The aim is to find the biaxial strain in the (0001) plane at which the volume per atom of GaInSbAs (P3m1) equals 29.016 Å³ to within 0.040 Å³. Calculations were performed with PET-OMAD-S in UPET. Within this data set, the setting takes the values -0.75, 0, +0.75 and +1.5 % only.

Starting at 0 %, the calculation gives 28.412 Å³.

It is known that stretching a crystal usually gives it more volume. As the value so far is too low, the next run used +1.5 % and yielded 28.999 Å³.

This value lies within the tolerance of the target, and the search stops here.